The question considered is which strain along [0001] under uniaxial stress brings the transverse strain of CdHgS2 (P3m1) to −0.448 %, with a tolerance of 0.070 %. It is answered by PET-MAD-S 1.6 calculations in UPET 0.3.1. Results exist for the settings -2, -1, +1 and +2 % only. Intermediate settings were not computed.

A first calculation at −1 % gives 0.341 %.

As a crystal that is stretched in one direction usually shrinks across it, and the value obtained so far was too high, the search continued with +1 %. The result was −0.312 %.

The previous step approached the target without reaching it. A run further on, at +2 %, yields −0.639 %.

The search ends without a match. Settings +1 % and +2 % are neighbours, and their results bracket −0.448 %, yet both fall outside the tolerance. Linear interpolation places the target at roughly +1.4 %. The nearest result is that of +1 %, namely −0.312 %.